**Screening crystals that contain sulfur for a target minimum direct gap**

Which of 11 crystals that contain sulfur has a minimum direct gap of 3.38 eV, to within 0.09 eV? To answer this, candidates are calculated one after another with PBEsol in GPAW.

The candidates and their formation energy, as known from earlier calculations, are given in the table below.

\begin{tabular}{lrr}
\hline
candidate & structure & formation energy (eV/atom) \\
\hline
Hg2PbSeS2 & I-4m2 & -0.23 \\
NaTlS2 & R-3m & -0.58 \\
TaCuS3 & Pnma & -0.82 \\
AlCdPS & R3m & -0.62 \\
ScCuS2 & R-3m & -1.22 \\
HfSn3S8 & R-3m & -0.69 \\
Zn3Be2HgS6 & P3m1 & -0.75 \\
Li2CdSiS4 & I-42m & -0.99 \\
Zn2SeS & P6\_3mc & -0.74 \\
SrCdS2O8 & Amm2 & -1.85 \\
Zn3PbSe2S2 & Cmm2 & -0.55 \\
\hline
\end{tabular}

In earlier results for crystals that contain sulfur, the crystals with a higher formation energy mostly have a smaller minimum direct gap. The search makes use of this.

The first candidate is HfSn3S8, with a calculated minimum direct gap of 0.70 eV. This is too low, so a crystal with a lower formation energy is taken next. The choice is SrCdS2O8, with a formation energy of -1.85 eV/atom, and it gives 3.36 eV. This result matches the target within the tolerance, so the crystal is the one being looked for. The search required two runs.